### Which biaxial strain in the (100) plane gives FeB4 (Pnnm) the volume per atom we want

Take FeB4 (Pnnm). Which biaxial strain in the (100) plane gives it a volume per atom of 7.00 Å³, to within 0.01 Å³? We'll find out by running PBEsol in GPAW. The choices are -2.4, -1.6, -0.8 and 0 %. Those are the only settings we can run.

Let's begin at 0 %. We get 7.07 Å³. The last value was too high. We know stretching a crystal usually gives it more volume. That tells us the side to search. -1.6 % is next, and it gives 6.94 Å³. Put a straight line through those two points. The target sits at roughly -0.86 %. We run -0.8 %, the nearest setting, and get 7.00 Å³. That is inside the tolerance. We end the search after three runs.